I looked for the share of Pb replaced by Sn at which LaPb3 (Cu3Au type) has a transverse speed of sound of 1.921 km/s, allowing 0.030 km/s either way, using PBE in VASP 6.6.1. Only the settings 0, 33.3, 66.7 and 100 % can be run, and no values in between.

The first run, at 33.3 %, gave 1.552 km/s. The result is too low, but a single run cannot indicate the direction. A second run at 0 % gave 1.423 km/s. This step went in the wrong direction, so I tried 66.7 % on the other side. The result was 1.714 km/s. The last step went the right way but not far enough, so I went further, to 100 %. It gave 1.924 km/s. As this is within the tolerance, no further runs were needed. The search took four runs in total. An interpolation between the runs puts the setting for exactly 1.921 km/s at about 99.5 %.